Among 12 crystals of space group R3m that contain nitrogen, one with an effective hole mass of 0.26 mₑ, within 0.02 mₑ, was sought. Candidates were calculated one after another with r2SCAN, using VASP 6.6.1. The minimum direct gap of each candidate, known from earlier calculations, was as follows.

\begin{tabular}{lr}
\hline
candidate & minimum direct gap (eV) \\
\hline
Al5B2N7 & 4.4 \\
In5B2N7 & 0.4 \\
AlGaIn3N5 & 0.6 \\
Sc2AlGa2N5 & 2.6 \\
Y3AlInN5 & 1.9 \\
Al4B3As6N & 0.3 \\
Sc2Al3In2N7 & 2.0 \\
Sc4Al3N7 & 1.8 \\
AlGa4P4N & 0.6 \\
NaGeNO & 1.0 \\
Ga5B2N7 & 2.9 \\
Ga6InN7 & 1.1 \\
\hline
\end{tabular}

For crystals of space group R3m that contain nitrogen, earlier results indicated that the effective hole mass was mostly larger where the minimum direct gap was larger. This rule guided the search.

First, In5B2N7 was taken, giving an effective hole mass of 0.20 mₑ.

The value lay below the target, so AlGaIn3N5, with a larger minimum direct gap (0.6 eV), followed. It gave 0.25 mₑ.

With this result the crystal sought was found, and no further candidates were calculated.